The target is an effective hole mass of 1.4 mₑ ± 0.1 mₑ. Among 11 crystals of four elements, candidates are calculated one by one using rSCAN (VASP). All structures had been relaxed with LDA prior to these calculations.

From earlier calculations, the candidates have the following band gaps:

```
candidate,structure,band gap (eV)
Sc2Al3GaN6,P3m1,1.44
Li5AlTeN2,P4/mmm,0.81
Ge2SnTe2Se,P3m1,0.35
SiGeSn2O8,Immm,2.44
Sr4SiIBr3,P-43m,0.45
Mg2SiGeN4,Pc,4.16
Y2Al3GaN6,P3m1,1.00
La2SnPbO6,R3,2.99
La2ScAlO6,P4/mmm,3.41
Li5GaTeN2,P4/mmm,0.80
MgZn3HgS5,R3m,1.55
```

For crystals of four elements, a larger effective hole mass is mostly found together with a larger band gap, according to earlier results. Candidates are chosen accordingly. The search starts with Li5AlTeN2: 0.6 mₑ. The last value lies below the target. Moving to a larger band gap, SiGeSn2O8 (2.44 eV) is calculated, and 1.3 mₑ is obtained. This crystal is therefore identified as the one sought, and no further candidates are examined.